### Screening of films with (110) faces that contain oxygen for a target density of states near the Fermi level

The 12 candidates are films with (110) faces that contain oxygen, and the aim is a density of states near the Fermi level of 0.385 states/eV per atom within 0.020 states/eV per atom. Calculations use PBEsol in VASP 6.6.1, one candidate per run. Known mean nearest-neighbour distance of the candidates, from previous calculations:

| candidate | crystal structure | film | mean nearest-neighbour distance (Å) |
|---|---|---|---|
| NaLiO4(110) | P2/m | 10.2 Å | 1.6206 |
| CuAgO4(110) | Imma | 8.1 Å | 1.8273 |
| ZnCuO2(110) | Pmma | 5.9 Å | 1.8664 |
| Zn2FeO3(110) | – | 9 Å, Fe at the surface | 2.0689 |
| CuPtO2(110) | Pmna | 8.2 Å | 1.9261 |
| RhO2(110) | rutile | 12.7 Å | 1.9351 |
| CdO(110) | rock salt | 5.0 Å | 2.2988 |
| TaWO4(110) | I4_1md | 4.9 Å | 1.9216 |
| NiO(110) | rock salt | 4.4 Å | 1.9527 |
| Cd3Cu2O5(110) | – | 9 Å, Cu at the surface | 2.0118 |
| HfTi2N2O(110) | I4mm | 6.5 Å | 2.0678 |
| Cu2SeO(110) | – | 8 Å, O at the surface | 2.0288 |

The choice was guided by earlier results for films with (110) faces that contain oxygen: where the mean nearest-neighbour distance is larger, the density of states near the Fermi level is mostly lower.

1. The first candidate is ZnCuO2(110), with a density of states near the Fermi level of 0.681 states/eV per atom.
2. To bring the result down, Zn2FeO3(110) is calculated next, with a larger mean nearest-neighbour distance of 2.0689 Å. It gives 0.392 states/eV per atom.

The target of 0.385 states/eV per atom is met by this crystal. The search is complete after two runs.